This search concerns ScGaN2 (P3m1). We want its density to come to 4.775 g/cm³, within 0.010 g/cm³, by choosing the biaxial strain in the (0001) plane. Each setting is calculated with PBEsol in VASP 6.6.1. Settings in between cannot be run. The allowed settings are -3, -1.5, 0, +1.5 and +3 %.

We start at 0 %. The result is 4.633 g/cm³. The last result was too low. The next step follows from the fact that stretching a crystal usually lowers its density. We therefore try -1.5 %. The run gives 4.695 g/cm³.

A straight line through the last two runs reaches the target at about -3.4 %. The nearest available setting is -3 %. It gives 4.770 g/cm³. The tolerance is met. The search took three runs in total.

Every run from this section appears in the following table. The rows follow the order of the runs.

| strain (%) | density (g/cm³) |
|---|---|
| 0 | 4.633 |
| -1.5 | 4.695 |
| -3 | 4.770 |